The task is to find, among 9 crystals of space group R-3, a crystal with a density of states near the Fermi level of 0.140 states/eV per atom within 0.030 states/eV per atom. We use PBE in Quantum ESPRESSO 7.5 and treat the candidates one by one. A relaxation with PBEsol precedes these calculations and fixes the crystal structures.

The following table lists the mean atomic mass of each candidate, which is known beforehand.

| candidate | mean atomic mass (u) |
|---|---|
| LiIrF6 | 39.14 |
| La2MgBiO6 | 60.71 |
| Li2NbBiSe6 | 78.96 |
| Ge | 72.63 |
| LiPtF6 | 39.50 |
| La2TiFeO6 | 47.75 |
| Ba2LaIrO6 | 70.18 |
| Li2TaNbSe6 | 76.16 |
| AlRuBi2O6 | 64.20 |

The choice of the next candidate follows a trend seen in earlier results for crystals of space group R-3: a higher mean atomic mass mostly comes with a lower density of states near the Fermi level.

We begin with La2TiFeO6, which gives 0.310 states/eV per atom. This result is too high, so we turn to a crystal with a higher mean atomic mass: La2MgBiO6, whose mean atomic mass is 60.71 u. It gives 0.443 states/eV per atom. Against the rule of thumb, the result for La2MgBiO6 moves away from the target. The mean atomic mass is thus only part of the picture, and we go on. We are above the target and move to Li2TaNbSe6, whose mean atomic mass of 76.16 u is higher. This gives 0.119 states/eV per atom. With this crystal the search reaches its goal. It takes three runs in all.